# Selecting crystals that contain aluminium by shear modulus

Among 15 crystals that contain aluminium, the one sought has a shear modulus of 24.15 GPa, allowing 2.00 GPa. Its shear modulus is obtained candidate by candidate with PET-MAD-S 1.6 in UPET. From earlier calculations, the formation energy of every candidate is already known:

```
candidate	formation energy (eV/atom)
Al4AsP3 (P-4m2)	-0.70
AlGa2Sb2N (I-4m2)	0.08
Al12SbAsP10 (Amm2)	-0.66
AlGaBN3 (P3m1)	-0.90
Al2GaInP4 (Pm)	-0.57
AlGa4InAs2P4 (Cm)	-0.49
AlIn5As4P2 (Pm)	-0.41
AlGaAsN (Pc)	-0.43
ScAl2InN4 (P1)	-1.27
Al2CuAg2 (Immm)	0.01
Ti2AlCu (P2_1/m)	-0.20
Al4As3P (R3m)	-0.64
ScAl2InN4 (I-4)	-1.27
Al4Bi2SbP (I-42m)	-0.19
Al2Cu2TeS3 (C2)	-0.81
```

Within crystals that contain aluminium, earlier results link a higher formation energy to a lower shear modulus in most cases, which guides the choice of candidates. A first calculation, for AlIn5As4P2, yields 28.67 GPa. Since the result exceeds the target, Ti2AlCu follows, its formation energy being higher at -0.20 eV/atom. The result is 51.29 GPa. Ti2AlCu does not follow the rule of thumb: its result lies further from the target. The formation energy is only part of the picture. With the result too high, AlGa2Sb2N is chosen for its higher formation energy of 0.08 eV/atom. It returns 24.12 GPa. The search ends here, since this crystal meets the target of 24.15 GPa.